The target is a mean nearest-neighbour distance of 2.595 Å, with a tolerance of 0.030 Å. We compute candidates from 13 crystals of three elements one after the other, using r2SCAN in the unnamed code.

For each candidate we already know the mean atomic mass, given below:

```
candidate,structure,mean atomic mass (u)
Cd5Se4S,R3m,91.00
ZnCdSe2,Pmn2_1,83.93
Sc2PSe,R-3m,49.96
V3In3N8,P-6,43.52
HfSnO4,I4_1/amd,60.20
K2SiF6,Fm-3m,24.47
GaIn3P4,Cm,67.26
K2SeBr6,Fm-3m,70.73
Cd5TeS4,I-4m2,81.79
GaAl3N4,Pm,25.84
MgCN2,R-3m,16.08
HfTiO4,P2/c,48.39
TiSn3O8,C222,44.33
```

The choice follows a trend seen in earlier results for crystals of three elements. Those with a higher mean atomic mass mostly also have a larger mean nearest-neighbour distance. The first candidate is HfTiO4, and its mean nearest-neighbour distance comes out as 1.948 Å. This is too low, so we take a crystal with a higher mean atomic mass next: ZnCdSe2, whose mean atomic mass is 83.93 u. It gives 2.501 Å. A straight line through the two latest results points to a mean atomic mass near 89.97 u. Of the candidates left, Cd5Se4S (91.00 u) fits best. It gives 2.621 Å. The value meets the target of 2.595 Å within the tolerance, so this crystal is the one we want.